Among 11 crystals that contain titanium, we seek one with a Debye temperature of 586.2 K, allowing a deviation of 20.0 K. Each candidate is calculated separately with PET-MAD-S 1.6, using UPET 0.3.1. Values of the mean nearest-neighbour distance for all candidates, taken from earlier calculations, appear in the following table.

| candidate | mean nearest-neighbour distance (Å) |
|---|---|
| TiTaCN (Cm) | 2.15 |
| ZrHf2TiN4 (Pmm2) | 2.22 |
| TiSi2C3 (P6_3mc) | 1.90 |
| TiWSn4 (Fdd2) | 2.82 |
| Ti3WSi4 (Pmm2) | 2.62 |
| TiNbN2 (C2/m) | 2.13 |
| Ti2NbVN4 (Cmmm) | 2.10 |
| TiAlN2 (P-4m2) | 1.92 |
| Ti3Cu2W (P4/mmm) | 2.67 |
| TiAl (P4/mmm) | 2.81 |
| ZrTi3Si4 (Cc) | 2.49 |

Earlier results for crystals that contain titanium show that those with a larger mean nearest-neighbour distance mostly have a lower Debye temperature, and this guided the choice of candidates.

The search begins with Ti3WSi4, and the calculation gives 426.8 K. Being below the target, this calls for a smaller mean nearest-neighbour distance. The next candidate is therefore ZrHf2TiN4, whose mean nearest-neighbour distance of 2.22 Å leads to 536.2 K. From a straight line through the previous two points, the target should correspond to a mean nearest-neighbour distance of about 2.04 Å. The candidate nearest to this is Ti2NbVN4, with 2.10 Å, which gives 699.1 K. According to a linear estimate based on the last two results, a mean nearest-neighbour distance of about 2.18 Å should meet the target. Of the remaining candidates, TiTaCN lies closest at 2.15 Å, and the calculation returns 601.3 K. That result matches the target of 586.2 K, so this crystal is the one that was sought.